Among 14 crystals that contain indium, the target is a bulk modulus of 168 GPa to within 6 GPa. Calculations use PET-MAD-S 1.6 in UPET 0.3.1 and treat one candidate at a time. Values of volume per atom from earlier calculations are available for all candidates and are shown in the following table.

```
candidate     structure  volume per atom (Å³)
In2Cu2SeS3           C2                 21.99
AlGaIn2Sb4          R3m                 32.07
GaIn5Sb6           P3m1                 33.98
YAlIn2N4             Cm                 14.72
Lu2InN3          I4/mmm                 12.95
InAlN2            P-4m2                 12.77
YSc4InN6           Cmmm                 12.15
Cs2InAgClF5        I4mm                 20.76
Li2AlInSe4          I-4                 24.75
Sc2AlInN4          C2/m                 10.87
In6AsN5              Cm                 17.30
In5AgAu4             Pm                 22.07
Ga2In2SbAsP2         P1                 25.62
GaInN2            P-4m2                 13.36
```

For crystals that contain indium, earlier results indicate that the bulk modulus is mostly lower where the volume per atom is larger. The choice of candidates follows this trend.

First, YAlIn2N4 is calculated. Its bulk modulus is 138 GPa. That is too low, so a crystal with a smaller volume per atom comes next: Sc2AlInN4, with a volume per atom of 10.87 Å³. It gives 209 GPa. Joining the last two results by a straight line gives a volume per atom of roughly 13.09 Å³. Among those left, Lu2InN3 is nearest at 12.95 Å³. It yields 170 GPa. This crystal meets the target of 168 GPa, and the search stops here.